We search for the share of Ti replaced by Sn that brings the film height of TiSeS (single layer) to 2.990 Å, with a tolerance of 0.006 Å. Each run uses rev-vdW-DF2 in CP2K 2026.2. The calculations can be set up for the following settings and no others: 0, 33.3, 66.7 and 100 %.

The first run, at 0 %, gives 2.978 Å. The first result, taken at an end of the range, was too low. This leaves only one direction open. Running with 66.7 % gives 3.025 Å.

The target is bracketed by 0 % and 66.7 %. A run at 33.3 % gives 2.994 Å. The result lies within the tolerance, and the target of 2.990 Å is met after three runs.